Screening films with (001) faces for a chosen ionisation energy

The task is to find which of 11 films with (001) faces reaches an ionisation energy of 5.96 eV ±0.10 eV. Candidates are run one by one with PBE in Quantum ESPRESSO 7.5.

The mean nearest-neighbour distance of every candidate is already known from previous calculations:

```
candidate     crystal structure                    film  mean nearest-neighbour distance (Å)
BiAsO4(001)              I4_1/a                   5.9 Å                               1.8474
BaAgO2(001)                   –  9 Å, Ba at the surface                               2.2087
SnTe(001)             rock salt                  12.8 Å                               2.9858
Ba2HfO4(001)             I4/mmm                  13.6 Å                               2.2797
ZrO2(001)              I4_1/amd                   5.4 Å                               2.0820
MgO(001)              rock salt                   4.3 Å                               2.1271
TaNO(001)                  C2/m                   6.4 Å                               1.9408
GeO2(001)              P4_12_12                   7.3 Å                               1.7270
HfTiO4(001)              P2_1/c                  10.4 Å                               1.9067
SrMoO4(001)              I4_1/a                   9.1 Å                               1.9145
MgTi2O5(001)               Cmcm                  15.2 Å                               1.8679
```

Among films with (001) faces, those with a larger mean nearest-neighbour distance have mostly had a lower ionisation energy in earlier results. That guides which candidate to try.

First candidate BiAsO4(001), result 7.26 eV. Above the target. A larger mean nearest-neighbour distance is tried with MgO(001) (2.1271 Å), which gives 5.27 eV. A linear estimate from the last two points gives a mean nearest-neighbour distance of about 2.0301 Å. ZrO2(001) (2.0820 Å) is nearest and gives 5.89 eV. This crystal fits, so the search stops.